### Locating a specified minimum optical phonon frequency among crystals that contain sulfur

Among 8 crystals that contain sulfur, the search looks for one with a minimum optical phonon frequency of 84.52 cm⁻¹, within 3.00 cm⁻¹. Each candidate is calculated separately with HSEsol in the unnamed plane-wave code. Values of the volume per atom, known from earlier calculations, are available for every candidate:

```
candidate   structure  volume per atom (Å³)
NbS         NiAs type                 14.95
LiAl2AgS4         I-4                 20.05
LiGaSeS    I2_12_12_1                 21.03
TaS         NiAs type                 14.81
CdSnS2         P4/mmm                 21.49
MgCdS2         P4/mmm                 18.59
NiS         NiAs type                 12.59
CdPbS2         P4/mmm                 22.68
```

The choice of candidate follows a trend from earlier results for crystals that contain sulfur: where the volume per atom is larger, the minimum optical phonon frequency is mostly lower.

Calculation of CdSnS2 comes first and gives 41.34 cm⁻¹.

The result lies below the target. Next is MgCdS2, whose volume per atom of 18.59 Å³ is smaller, and the calculation gives 82.52 cm⁻¹.

The search ends with MgCdS2, whose result of 82.52 cm⁻¹ meets the target.